WN (WC type): finding the thickness of a film with (11-20) faces that gives the wanted mean nearest-neighbour distance

At which thickness of a film with (11-20) faces does the mean nearest-neighbour distance of WN (WC type) reach 2.1137 Å, within 0.0030 Å? I answered this with PBE calculations in SIESTA 5.4.2. The only settings available for runs are 5.7, 8.6, 11.5 and 14.4 Å.

I started at 11.5 Å, which gives 2.1554 Å. The result is too high. I made a second run at 8.6 Å to find the direction, and it gives 2.1442 Å. Right direction, not far enough yet. Next is 5.7 Å, giving 2.1134 Å. This lies within the tolerance, which ends the search after three runs.